Search for the share of N replaced by C that yields a specified mean nearest-neighbour distance in Zr3HfN4 (I4/mmm)

The aim is to identify the share of N replaced by C for which the mean nearest-neighbour distance of Zr3HfN4 (I4/mmm) equals 2.326 Å to within 0.003 Å. This is addressed by calculations with VASP at the PBE level. Runs are possible at 0, 37.5, 50, 75 and 100 % only, and no other settings were considered.

At 37.5 %, a value of 2.288 Å is obtained. With the value too low and the direction of change not yet known, a second setting, 0 %, is tried. This gives 2.274 Å. The direction of the last step proved wrong. A calculation at 75 %, on the other side, gives 2.327 Å. This result meets the target within the tolerance. The search was accordingly concluded, three runs having been made in all.